Among 13 crystals of three elements, one with a minimum direct gap of 2.414 eV, within 0.100 eV, is sought. Candidates are calculated one at a time with PBE+U in the unnamed code.

The mean nearest-neighbour distance of each candidate, known from earlier calculations, is listed below.

```
candidate	mean nearest-neighbour distance (Å)
GeSnO4 (F-43m)	1.7701
SnPbO3 (cubic perovskite)	2.2324
PbZrO3 (cubic perovskite)	2.2666
TiGeO4 (F-43m)	1.7618
Mg7ZnSe8 (Cmmm)	2.7296
ZrGeO4 (Cmmm)	1.9635
GaCuSe2 (I-42d)	2.4590
YScO3 (cubic perovskite)	2.1715
SnSiO4 (F-43m)	1.6709
ZrSiO4 (F-43m)	1.6882
HfGeO4 (Cmmm)	1.9596
YAlO3 (cubic perovskite)	2.0104
Ce3ZrO8 (P4/mmm)	2.3189
```

Since earlier results for crystals of three elements mostly pair a larger mean nearest-neighbour distance with a smaller minimum direct gap, the search is steered accordingly.

1. The first candidate is Ce3ZrO8, with a minimum direct gap of 2.293 eV.
2. The result is too low, which points to a smaller mean nearest-neighbour distance. The next candidate is therefore PbZrO3, with a mean nearest-neighbour distance of 2.2666 Å, and it gives 2.438 eV.

The result meets the target of 2.414 eV within the tolerance, so this is the crystal sought.